Among 12 crystals of four elements, you look for a shear modulus of 29 GPa, with a tolerance of 3 GPa. The calculations run one by one in SevenNet with SevenNet-l3i5.

For each candidate we already know the volume per atom from previous calculations, as the table shows.

| candidate | structure | volume per atom (Å³) |
|---|---|---|
| Zn2Fe3Co3C2 | P4mm | 10.631 |
| Li4Al3GaO8 | P1 | 10.644 |
| HfVCN | P3m1 | 10.560 |
| MnFeNi9Pt | P4mm | 11.361 |
| LiZr4CuS8 | F-43m | 20.871 |
| La2MnFeSi2 | P-4m2 | 19.831 |
| Si5GeSnC5 | P3m1 | 12.786 |
| Co2Ni2Cu3Pd | Pmm2 | 11.797 |
| Y2Sc2InN5 | R3m | 13.142 |
| RbAlSiO4 | P6_3 | 15.668 |
| MgZn2SiO5 | P4/nmm | 10.918 |
| Ta2NbVC4 | P-6m2 | 11.194 |

Past results for crystals of four elements guide the search. In these crystals a larger volume per atom mostly means a lower shear modulus.

1. The first candidate is RbAlSiO4, and its shear modulus comes out as 39 GPa.
2. That is too high, so the next candidate has a larger volume per atom: La2MnFeSi2, with 19.831 Å³. It gives 27 GPa.

The value is close enough to 29 GPa, so this crystal is the answer.